Target: a density of 8.7 g/cm³ (tolerance 0.2 g/cm³) among 8 crystals of space group P2_13. I run WC in SIESTA 5.4.2 on one candidate after another. I already have the mean atomic mass for each of them:

```json
[
  {"candidate": "CoGe", "mean atomic mass (u)": 65.8},
  {"candidate": "FeGe", "mean atomic mass (u)": 64.2},
  {"candidate": "FeSi", "mean atomic mass (u)": 42.0},
  {"candidate": "CoSi", "mean atomic mass (u)": 43.5},
  {"candidate": "RuTeSe", "mean atomic mass (u)": 102.5},
  {"candidate": "FePb", "mean atomic mass (u)": 131.5},
  {"candidate": "HfSn", "mean atomic mass (u)": 148.6},
  {"candidate": "PtSi", "mean atomic mass (u)": 111.6}
]
```

Earlier results for crystals of space group P2_13 show that those with a higher mean atomic mass mostly have a higher density. I use this to choose the next candidate.

The first crystal I calculate is FeSi, with a density of 6.5 g/cm³.

The result is too low. Next is CoGe, with a mean atomic mass of 65.8 u, which is higher. It gives 9.0 g/cm³.

Drawing a straight line through the last two points, I expect the target near a mean atomic mass of 62.9 u. I take FeGe (64.2 u) and get 8.6 g/cm³.

This is the crystal I was looking for, and the search ends after three runs.